For SiO2 (P3_221), the question is which biaxial strain in the (0001) plane brings the minimum direct gap to 5.942 eV within 0.008 eV. Calculations with PBE in VASP were used to find out. The calculations were limited to the settings 0, +1, +2 and +3 %. Any answer therefore refers to one of these values rather than to a point in between.

A first run was made at 0 %, and the result is 5.968 eV. The first run used the setting at one end of the available range, and the value it gave was too high. This meant that only the settings on one side of it were left to try, so the next run used +2 %, which gave 5.881 eV. A straight line through the last two runs reaches the target at about +0.6 %. The nearest available setting is +1 %, which gives 5.927 eV. The search found no setting within the tolerance. The results for 0 % and +1 %, which are neighbours, lie on either side of the target of 5.942 eV. Of these, +1 % is closer, with 5.927 eV. By linear interpolation, the target would be reached at about +0.6 %.